At which strain along [010] under uniaxial stress does the minimum direct gap of TiGa2O5 (C2/c) reach 2.429 eV, within 0.007 eV? We answer this with PBE calculations in Quantum ESPRESSO 7.5. Only the settings -0.8, 0, +0.8 and +1.6 % are available for runs.

At 0 %, the first calculation yields 2.519 eV. To find the direction after a result above the target, we run at -0.8 % and obtain 2.568 eV.

A straight line through the last two runs reaches the target at about +1.47 %. The nearest available setting is +1.6 %, which gives 2.430 eV. The run at +1.6 % gives 2.430 eV, which meets the target of 2.429 eV. The search takes three runs.